At which biaxial strain in the (0001) plane does the strain normal to the plane of AlGa2InSb4 (R3m) reach 0.931 %, within 0.200 %? We answer this with PET-MAD-S 1.6 calculations in UPET 0.3.1. Our choice is restricted to -3, -1.5, +1.5 and +3 %, because these are the only settings at which a run can be done.

We begin with +1.5 %, which gives −0.757 %. The current value is too low, and since a crystal that is stretched in a plane usually gets thinner across it, we choose −1.5 % for the next run. It yields 0.793 %. This matches the target of 0.931 % within the tolerance, so the search stops after two runs.